A search over the share of As replaced by Sb for a target density in Ga2In2As3P (Pmm2)

The question here is at which share of As replaced by Sb the density of Ga2In2As3P (Pmm2) reaches 5.062 g/cm³, within 0.009 g/cm³. Calculations with PET-OMat-S in UPET answer it. One thing to be aware of is that the setting cannot be varied freely. Runs are possible at 0, 16.7, 50, 83.3 and 100 % and at no other values.

The first run, at 0 %, gives 5.016 g/cm³.

Starting at an extreme setting has a useful consequence here: the value was too low, so every remaining candidate lies on the same side. The next run used 50 % and returned 5.127 g/cm³.

If the value changed linearly, the target would be reached near 21 %. So the next run is at 16.7 %, the nearest setting available, giving 5.058 g/cm³.

That is close enough to 5.062 g/cm³, so no further runs were needed.